9 crystals that contain gallium are candidates. Target maximum zone-centre phonon frequency without LO shift: 291 cm⁻¹, within 3 cm⁻¹. Each is calculated in turn with r2SCAN+rVV10 in VASP 6.6.1. Earlier calculations give the volume per atom of each candidate:

```json
[
  {"candidate": "GaInTe2 (R3m)", "volume per atom (Å³)": 33.1},
  {"candidate": "Ga3BiTe2Se4 (Cm)", "volume per atom (Å³)": 27.7},
  {"candidate": "GaN (P-6m2)", "volume per atom (Å³)": 13.2},
  {"candidate": "GaInTe2 (P6_3mc)", "volume per atom (Å³)": 33.1},
  {"candidate": "Ga2TeS (P-6m2)", "volume per atom (Å³)": 25.9},
  {"candidate": "GaInTeSe (P-3m1)", "volume per atom (Å³)": 29.9},
  {"candidate": "GaInTe2 (P-3m1)", "volume per atom (Å³)": 33.2},
  {"candidate": "GaIn3Se3S (P3m1)", "volume per atom (Å³)": 27.4},
  {"candidate": "GaInS2 (P-3m1)", "volume per atom (Å³)": 23.9}
]
```

In earlier results for crystals that contain gallium, the maximum zone-centre phonon frequency without LO shift is mostly lower when the volume per atom is larger. This is used to pick candidates.

1. Start with GaInS2. Its maximum zone-centre phonon frequency without LO shift is 332 cm⁻¹.
2. To bring the result down, Ga2TeS was tried, having a larger volume per atom of 25.9 Å³. It gives 319 cm⁻¹.
3. The last two results, joined by a straight line, reach the target at a volume per atom of approximately 30.2 Å³. The next candidate is therefore GaInTeSe (29.9 Å³), giving 257 cm⁻¹.
4. Linear estimate from the last two results: volume per atom about 27.7 Å³. Closest remaining is Ga3BiTe2Se4, at 27.7 Å³, giving 290 cm⁻¹.

This crystal lies within tolerance of the target, and the search is complete.